### Screening films that contain molybdenum by surface energy

Among 14 films that contain molybdenum I want to find one with a surface energy of 1.405 J/m², within 0.070 J/m². The surface energy is computed with PBE in Quantum ESPRESSO for one candidate after another. Earlier calculations give me the mean nearest-neighbour distance for each candidate, as follows.

| candidate | crystal structure | film | mean nearest-neighbour distance (Å) |
|---|---|---|---|
| CoMoSi(110) | half-Heusler | 9.8 Å | 2.33 |
| ZrMoN2(11-20) | P-6m2 | 4.5 Å | 2.05 |
| PtMo(100) | Pmma | 6.7 Å | 2.70 |
| TiMoN2(10-10) | P-3m1 | 9.9 Å | 2.09 |
| Ta2CoMo(110) | Heusler | 8.9 Å | 2.63 |
| TiMo4(110) | I4/m | 10.0 Å | 2.61 |
| MoN(11-20) | WC type | 4.3 Å | 2.09 |
| W4Mo(010) | Fmmm | 9.0 Å | 2.69 |
| TaWMo(11-20) | P3m1 | 6.8 Å | 2.71 |
| HfMoN2(11-20) | P-6m2 | 3.6 Å | 2.04 |
| NbMo(010) | Cmmm | 4.6 Å | 2.66 |
| MoO2(001) | P4_2/mnm | 6.4 Å | 1.87 |
| TiMo2(010) | Fmmm | 6.9 Å | 2.69 |
| HfMoP2(010) | Imm2 | 3.4 Å | 2.44 |

Among films that contain molybdenum, a larger mean nearest-neighbour distance has mostly gone with a higher surface energy in earlier results, so I let that steer the search.

My first choice is NbMo(010), with a result of 2.447 J/m². That is too high, so I turn to a crystal with a smaller mean nearest-neighbour distance: MoN(11-20), at 2.09 Å. It gives 1.985 J/m². The result is too high. The next candidate should have a smaller mean nearest-neighbour distance, so I take MoO2(001), with 1.87 Å, and obtain 0.986 J/m². A straight line through the last two results puts the target at a mean nearest-neighbour distance of about 1.96 Å. Of the crystals left, HfMoN2(11-20) comes nearest, at 2.04 Å, and it gives 1.408 J/m². This is near enough to 1.405 J/m², and I take this crystal as the one sought.